Among 12 crystals that contain sulfur, we looked for a formation energy of -1.4510 eV/atom to within 0.0600 eV/atom, calculating one candidate at a time with r2SCAN in GPAW 26.7.0. Each candidate's mean atomic mass was available before the search:

```
candidate,mean atomic mass (u)
WS (WC type),108
Zn3SO2 (Cmc2_1),43
Ti2CS (P6_3/mmc),35
ZrS2 (P2_1/c),52
AlGa3Cd2S8 (C2),51
PtS (wurtzite),114
Sn2Pb3Se4S (Cm),121
Na3TaS4 (I-43m),47
Cs2Y2Hg2Se5S (Amm2),106
CsRbCu2S4 (C2/m),59
MgZnCd2S4 (Cm),55
KNaAg4S3 (Cm),66
```

Earlier results had shown that, for crystals that contain sulfur, the mean atomic mass and formation energy mostly rise together, a higher mean atomic mass going with a higher formation energy. This informed the choice.

1. The search began with MgZnCd2S4. Its formation energy was -1.0588 eV/atom.
2. The value was above the target. We moved to a lower mean atomic mass and took Ti2CS (35 u), which gave -1.4602 eV/atom.

So this was the crystal in question, found after two runs.